We searched for the biaxial strain in the (10-10) plane that brings the minimum direct gap of ZnHgSeS (P3m1) to 0.46 eV within 0.01 eV, using vdW-DF-C09 in SIESTA. The calculations are limited to -4.5, -3, -1.5 and 0 %.

A first calculation at -1.5 % yields 0.50 eV. The value is too high. With only one point, the direction is unclear, so we try -3 %, which gives 0.47 eV. The target, 0.46 eV, is met within tolerance, and the search ends.